### Finding the right surface energy among films that contain magnesium

The goal was to find, among 11 films that contain magnesium, a crystal with a surface energy of 0.58 J/m², give or take 0.03 J/m². Candidates were calculated one by one with SevenNet-0 in SevenNet 0.13.0.

Previous calculations supplied the starting point, namely the mean nearest-neighbour distance of each candidate, listed here.

| candidate | crystal structure | film | mean nearest-neighbour distance (Å) |
|---|---|---|---|
| BaMg2Pb2(100) | P4/nmm | 4.9 Å | 3.11 |
| CaMg2(10-10) | P6_3/mmc | 16.1 Å | 3.24 |
| La2MgTiO6(010) | P2_1/c | 11.1 Å | 2.04 |
| Mg2Cd(001) | Cmcm | 5.0 Å | 3.05 |
| MgO(10-10) | wurtzite | 8.6 Å | 1.93 |
| MgPd2Pt5(100) | I4/mmm | 9.7 Å | 2.73 |
| MgAl(10-10) | R-3m | 3.5 Å | 2.85 |
| MgS(10-10) | P6_3mc | 6.9 Å | 2.39 |
| MgZnTe2(11-20) | R3m | 6.6 Å | 2.68 |
| Mg3N2(10-10) | P6_3/mmc | 6.0 Å | 2.05 |
| MgSiO3(11-20) | R-3 | 9.4 Å | 1.79 |

Among films that contain magnesium, a larger mean nearest-neighbour distance had mostly gone together with a lower surface energy in earlier results. The search made use of this.

1. The search began with La2MgTiO6(010), which gave 0.96 J/m².
2. Since the value was above the target, MgS(10-10) was tried next, with a larger mean nearest-neighbour distance of 2.39 Å. The result was 0.59 J/m².

With that result, the search had found its crystal after two runs.